**Screening crystals that contain scandium by effective hole mass**

Among 9 crystals that contain scandium, the aim is to find one with an effective hole mass of 1.2 mₑ, within 0.1 mₑ, by calculating the effective hole mass with LDA in GPAW for one candidate after another. All structures had first been relaxed with PBE. The band gap of each candidate is known from earlier calculations and is listed below.

```
candidate   structure  band gap (eV)
ScInO3            R3c            2.6
ScGa3In4N8         Pm            0.5
Sc3AlO6            Cm            3.6
ScBiSeO2         Cmcm            0.8
Sc3BiSe2O4       Amm2            0.8
ScGa5N6            Cm            2.0
Sc2Al3InN6       Amm2            0.5
MgSc6HfO12         C2            3.7
ScAlGaN3         P3m1            1.2
```

For crystals that contain scandium, earlier results indicate that the effective hole mass is mostly larger where the band gap is larger. The search uses this as a guide.

For Sc2Al3InN6, the first candidate, the result is 0.6 mₑ. That is too low, so a crystal with a larger band gap comes next: ScBiSeO2, whose band gap is 0.8 eV. It gives 0.5 mₑ. The result for ScBiSeO2 went the wrong way, which shows that the band gap is not the only thing that counts. The search continues from here. Since the result is too low, the next candidate has a larger band gap. This is ScGa5N6, at 2.0 eV, and it gives 1.2 mₑ. The crystal thus meets the target within the tolerance, and the search ended.